ScAlInN3 (P3m1), band gap. Want 0.338 eV, within 0.005 eV. Will scan thickness of a film with (11-20) faces. PBEsol calculations in GPAW. Settings are limited to 4.7, 6.2, 7.8 and 9.4 Å. Other values cannot be run.

First calculation at 9.4 Å gives 0.399 eV. The first run used the setting at one end of the range. Its value was too high. Only settings on one side are left, so 7.8 Å is next. It gives 0.348 eV. Good direction. Not enough. Tried 6.2 Å: 0.336 eV. The result is within the tolerance. The search is finished after three runs.